We ask at which pressure the bulk modulus of ZnS (zinc blende) reaches 79.3 GPa, within 2.0 GPa, and answer this with calculations using PBEsol in Quantum ESPRESSO 7.5. We restrict the runs to 0, 2.5, 5, 7.5 and 10 GPa, and no intermediate settings are computed.

Starting at 2.5 GPa, we find 91.1 GPa. This is too high, and a single run does not show which way to go, so a second run follows at 5 GPa. It gives 101.6 GPa. The two most recent runs define a straight line that meets the target at about -0.3 GPa. The run at 0 GPa, the nearest available setting, gives 80.0 GPa. This is within the tolerance of the target value, so the search ends.

The table below lists every run described above, in the order in which it was made.

```
pressure (GPa)  bulk modulus (GPa)
2.5                           91.1
5                            101.6
0                             80.0
```